The band gap of ZrTiSn2O6 (Amm2) is to be brought to 1.871 eV, within 0.004 eV, by adjusting the biaxial strain in the (001) plane. Each setting is calculated with LDA using SIESTA. Each structure had first been relaxed with r2SCAN. Calculations are available only at the following settings: -1.5, -0.75, 0, +0.75 and +1.5 %.

The first run, at 0 %, gives 1.905 eV. That exceeds the target, but one point alone does not indicate which way to go. A second run at +0.75 % gives 1.928 eV. That moved away from the target, so the search turns to -0.75 %, on the opposite side, which gives 1.885 eV. On a straight line through the two latest runs, the target falls at about -1.24 %. At -1.5 %, the nearest setting, the value is 1.869 eV. This is within the tolerance, and the search ends after four runs.